### Tuning the density of AgTe3 (Im-3m) by share of Te replaced by Se

For AgTe3 (Im-3m), we need the share of Te replaced by Se at which its density comes to 7.042 g/cm³ within 0.020 g/cm³. We find it with revPBE+D3(BJ) runs in CP2K 2026.2. Runs can only be done at 0, 33.3, 66.7 and 100 %.

The first run, at 66.7 %, gives 7.245 g/cm³. The value is above the target. With only one point, the direction is unclear, so we try 100 % and get 7.052 g/cm³. Since this falls within the tolerance, no further run is needed.